**Defect formation energy search among indium vacancies**

Which of 12 indium vacancies has a defect formation energy of 1.865 eV within 0.100 eV? Candidates calculated in turn with PET-OMat-S using UPET.

Known values of outward shift of the neighbours from previous calculations, per candidate:

```
candidate    crystal structure                                               defect  mean outward shift of neighbours (Å)
InNi3Sn2                P6/mmm                         In vacancy, cell of 35 atoms                                   0.0
InPd5As                 P4/mmm                         In vacancy, cell of 27 atoms                                   0.0
In2SbP                    P3m1  In vacancy (next to 1 P and 3 Sb), cell of 35 atoms                                  −0.5
InP3                      R-3m                         In vacancy, cell of 31 atoms                                   0.0
Sc3In               Cu3Au type                         In vacancy, cell of 31 atoms                                   0.0
AlInCu2O4                 Pnnm                         In vacancy, cell of 31 atoms                                   0.1
Al5InN6                   P3m1                         In vacancy, cell of 47 atoms                                   0.1
ScIn2Cu3O6                C2/m                         In vacancy, cell of 35 atoms                                   0.2
AlInB2P4                   R3m                         In vacancy, cell of 31 atoms                                  −0.5
Ga2In3As2P3                R3m           In vacancy (next to 4 P), cell of 29 atoms                                  −0.2
Al2In3As2P3                R3m           In vacancy (site 1 of 3), cell of 29 atoms                                  −0.3
ScAl2InO6                   R3                         In vacancy, cell of 39 atoms                                   0.1
```

Previous results for indium vacancies: larger outward shift of the neighbours, mostly higher defect formation energy. Used to order the candidates.

Began with the In vacancy in InPd5As, which gives 3.052 eV. Above target. The next candidate, the In vacancy in Ga2In3As2P3, has a smaller outward shift of the neighbours of −0.2 Å and returns 3.743 eV. Against the heuristic: the In vacancy in Ga2In3As2P3 is further from the target. Outward shift of the neighbours is not all that counts. Continuing. Since the value is too high, a smaller outward shift of the neighbours is needed. The In vacancy in In2SbP, with −0.5 Å, gives 1.833 eV. That meets the target of 1.865 eV, so this crystal is the one looked for. Stopped after three runs.